Setting the change in volume per atom of InGeBiTe4 (I-4m2) by varying the pressure

At what pressure does the change in volume per atom of InGeBiTe4 (I-4m2) reach -10.3 %, to within 0.4 %? We answer this with PBEsol calculations in CP2K 2026.2. Since calculations could be done at 2, 4, 6 and 8 GPa only, the question must be answered among these values.

We begin at 4 GPa and obtain -7.6 %.

The value is above the target. With only one point we cannot tell the direction, so we try 8 GPa as well, which gives -13.0 %.

Fitting a straight line to the last two runs puts the target at about 6.0 GPa. We take 6 GPa, as close as we can get, and find -10.5 %.

This is within the tolerance, so the search ends here.